Using PET-OMAD-S in UPET, we calculate the shear modulus of 9 crystals that contain aluminium one by one until a value of 73.5 GPa, within 2.0 GPa, turns up.

We start from the volume per atom of each candidate, known from earlier calculations:

| candidate | volume per atom (Å³) |
|---|---|
| Al2CdSe4 (I-4) | 25.30 |
| TiAl6Mo (C2/m) | 15.10 |
| Al2Ga3InSb6 (P31m) | 29.66 |
| Al2BP3 (P3m1) | 17.38 |
| AlGa2InAs4 (I-42m) | 24.07 |
| Al4Ga3As2P5 (R3m) | 21.01 |
| Sc2AlN3 (Cmc2_1) | 12.08 |
| AlIn2Sb2As (I-4m2) | 30.53 |
| Al4RuOs (Cmmm) | 13.73 |

The choice is guided by earlier results for crystals that contain aluminium, where a larger volume per atom mostly went along with a lower shear modulus.

We start with Al2Ga3InSb6. Its shear modulus comes out as 24.7 GPa.

The result is below the target, which points to a crystal with a smaller volume per atom. For Al2BP3, with a volume per atom of 17.38 Å³, the value obtained is 51.6 GPa.

That's too low, so next is a crystal with a smaller volume per atom: Sc2AlN3, at 12.08 Å³. It gives 72.5 GPa.

After three runs, Sc2AlN3 turns out to meet the target, with a value of 72.5 GPa.